Finding the biaxial strain in the (001) plane that gives LiHf2BiO6 (C2/m) a chosen band gap

For LiHf2BiO6 (C2/m), the band gap should reach 3.156 eV, give or take 0.009 eV. The setting varied is the biaxial strain in the (001) plane, and each run uses PBE in SIESTA. Runs are available only at the following settings: -1.6, -0.8, 0, +0.8 and +1.6 %.

A first run at +0.8 % yields 3.239 eV. Too high so far. To find out which way to move, a second run is done at −0.8 %, with a result of 3.150 eV.

That is within the tolerance of the target, so the search ends after two runs in total. An interpolation between the runs puts the point of exactly 3.156 eV at about −0.692 %.